We look for the strain along [100] under uniaxial stress that brings the density of WSnO5 (Pmn2_1) to 6.20 g/cm³, within 0.01 g/cm³, using PBE calculations in VASP. Only the settings -3, -1.5, 0, +1.5 and +3 % are available for runs.

The search starts at 0 %, which gives 6.26 g/cm³.

+3 % is chosen next, because the value is too high and stretching a crystal usually lowers its density. It gives 6.20 g/cm³.

This matches the target of 6.20 g/cm³ within the tolerance, so the search ends after two runs.